Question: at which pressure does the minimum optical phonon frequency of GaIn3Sb2P2 (Cmm2) reach 38.28 cm⁻¹, within 0.60 cm⁻¹? The answer is obtained from PBEsol calculations in the unnamed code. Calculations are available only at 0, 1, 2, 3 and 4 GPa.

Starting at 0 GPa, the value obtained is 45.49 cm⁻¹.

The value from the first run, taken at the outermost setting, was too high. This left one side of the range open, and 1 GPa was tried next, with the result 43.24 cm⁻¹.

By a linear estimate from the two latest runs, the target lies at about 3.2 GPa. The run is made at 3 GPa, the nearest possible setting, and gives 38.23 cm⁻¹.

This meets the target within the tolerance. No further runs were made.